This section looks for the biaxial strain in the (010) plane that gives TiO2 (Pbca) a volume per atom of 10.80 Å³, within 0.02 Å³. All runs use PBEsol in VASP 6.6.1. Calculations are available only at -1.6, -0.8, 0, +0.8 and +1.6 %.

At 0 %, the first run gives 10.67 Å³. A result that is too low calls for a change of setting. The change is chosen because stretching a crystal usually gives it more volume. +1.6 % is taken next. It yields 10.81 Å³.

The tolerance is met. The search took two runs in total. An exact value of 10.80 Å³ corresponds to about +1.486 %, by interpolation between the runs.